Reaching a set maximum zone-centre vibration frequency in HgTe (zinc blende) by adjusting the share of Te replaced by S

This section searches for the share of Te replaced by S at which HgTe (zinc blende) has a maximum zone-centre vibration frequency of 219 cm⁻¹, within 7 cm⁻¹. The runs use PBEsol in VASP 6.6.1. The data set covers 0, 25, 50, 75 and 100 % and no intermediate settings.

First, at 0 %: 132 cm⁻¹.
Starting from an end of the range produced a value that was too low, so all remaining candidates lie on one side. Next in line is 50 %, with a result of 236 cm⁻¹.
The runs at 0 % and 50 % enclose the target. At 25 %, between them, the result is 218 cm⁻¹.
Since this lies within the tolerance of the target, no further runs are needed.
Between the runs, an interpolation places exactly 219 cm⁻¹ at about 26.4 %.